## Setting the Debye temperature of CsCl (CsCl type) by varying the share of Cs replaced by Rb

This part of the report searches for the share of Cs replaced by Rb that gives CsCl (CsCl type) a Debye temperature of 165.60 K, within 2.00 K, based on calculations with PBEsol in VASP 6.6.1. Only the settings 0, 33.3, 66.7 and 100 % were available for the runs.

At 33.3 %, the first calculation gives 170.92 K.

Since the value is too high and a single run cannot tell which direction to move in, a second run at 100 % was needed, and it gives 198.28 K.

Because the last step was in the wrong direction, 0 %, on the opposite side, was tried next, and it gives 166.36 K.

That is within the tolerance, so this run concluded the search.